Screening crystals of space group I4_1/amd that contain germanium for a given net spin moment per atom outside the frozen 4f shells

Among 10 crystals of space group I4_1/amd that contain germanium, I searched for one whose net spin moment per atom outside the frozen 4f shells equals 0.668 μB to within 0.060 μB, using PBE calculations in VASP, one candidate at a time. For reference, the candidates and their volume per atom, known from earlier calculations, are:

```
candidate   volume per atom (Å³)
HoMn9Ge2                   13.04
ErFe9Ge2                   13.33
NdCo9Ge2                   12.92
ErNi9Ge2                   12.63
PrMnCo8Ge2                 13.18
ErCo9Ge2                   12.62
PrCo9Ge2                   12.98
TbNi9Ge2                   12.71
DyMn9Ge2                   13.08
TmFe8CoGe2                 13.26
```

Earlier results for crystals of space group I4_1/amd that contain germanium show that those with a larger volume per atom mostly have a larger net spin moment per atom outside the frozen 4f shells. I used this to guide the choice of the next candidate.

1. The net spin moment per atom outside the frozen 4f shells of PrMnCo8Ge2, the first candidate, is 1.008 μB.
2. Because this is too high, I picked HoMn9Ge2 next, with a smaller volume per atom (13.04 Å³). The calculation yields 0.682 μB.

With this result, the crystal meets the target value 0.668 μB, and no further candidates were needed.